Finding the pressure that gives BaSn2PbO6 (P4/mmm) the wanted minimum direct gap

We're searching for the pressure that gives BaSn2PbO6 (P4/mmm) a minimum direct gap of 4.389 eV, plus or minus 0.060 eV, by running HSE06@PBE in GPAW 26.7.0 at several settings. The structures weren't relaxed again. They had been relaxed with PBEsol before. We can only run the calculation at a fixed set of settings, namely 0, 5, 10 and 15 GPa.

So first we try 0 GPa. That gives 3.594 eV. So the opening run was at the edge of the range, and it gave too low a value. There is no room to go further out, which means every remaining candidate is on one side. We take 5 GPa next and get 4.019 eV. If we draw a straight line through the last two runs, it reaches the target at about 9.4 GPa. The nearest setting we can use is 10 GPa, and that gives 4.404 eV. This is close enough to the target of 4.389 eV, and we can stop.